### Selecting, from crystals that contain tellurium, a crystal of given effective electron mass

The question considered here is which of 10 crystals that contain tellurium reaches an effective electron mass of 0.8 mₑ to within 0.1 mₑ. Calculations in GPAW 26.7.0 with WC address it, candidate by candidate. Prior to these calculations, the crystal structures were relaxed with PBE. Previous calculations have established the band gap of each candidate. The table below presents these values.

| candidate | structure | band gap (eV) |
|---|---|---|
| TiTl2CdTe4 | I-42m | 0.9 |
| AlAgTe2 | I-42d | 0.9 |
| Cd6Te5S | Cm | 0.3 |
| Pb4Te3Se | P3m1 | 0.9 |
| Mg6Te5S | Cm | 1.8 |
| TeO2 | P4_32_12 | 2.7 |
| Ge3TeSeS | P3m1 | 0.4 |
| BiSbTe2Se | Cm | 0.3 |
| Bi2TeS2 | I4_1md | 1.3 |
| Zn4Te3Se | P3m1 | 0.5 |

The choice of candidates draws on earlier results for crystals that contain tellurium, which indicate that a larger band gap mostly goes together with a larger effective electron mass.

Starting with BiSbTe2Se, the calculated effective electron mass is 0.1 mₑ.

To raise the result, a candidate with a larger band gap is selected, namely Mg6Te5S (1.8 eV). It yields 0.2 mₑ.

This value is too low, so a crystal with a larger band gap is considered next: TeO2, whose band gap is 2.7 eV. It gives 0.8 mₑ.

The deviation from the target lies within the tolerance. This crystal is accordingly the one sought, found after three runs.